The maximum zone-centre phonon frequency without LO shift of GaInN2 (P3m1) as a function of biaxial strain in the (0001) plane

Using PBEsol in VASP 6.6.1, we search for the biaxial strain in the (0001) plane that gives GaInN2 (P3m1) a maximum zone-centre phonon frequency without LO shift of 637.1 cm⁻¹, within 2.0 cm⁻¹. Calculations were possible only at -2, -1, 0, +1 and +2 %.

Our first run is at 0 %, and it comes out at 645.6 cm⁻¹. Since the value is too high and one run leaves the direction open, we add a run at +1 %, giving 636.0 cm⁻¹. That is close enough to the target of 637.1 cm⁻¹, and the search stops after two runs.